The volume per atom of NiRuSi4 (R-3m) as a function of pressure

We ask at which pressure the volume per atom of NiRuSi4 (R-3m) reaches 13.504 Å³, within 0.040 Å³. PBEsol calculations in VASP answer this. Calculations are available only at 0, 2.5, 5 and 10 GPa.

We start at 0 GPa. This gives 13.905 Å³. So far the value is too high. The next setting is 5 GPa, chosen because pressure lowers the volume per atom. It gives 13.515 Å³. It matches the target of 13.504 Å³ within the tolerance. No further runs are needed.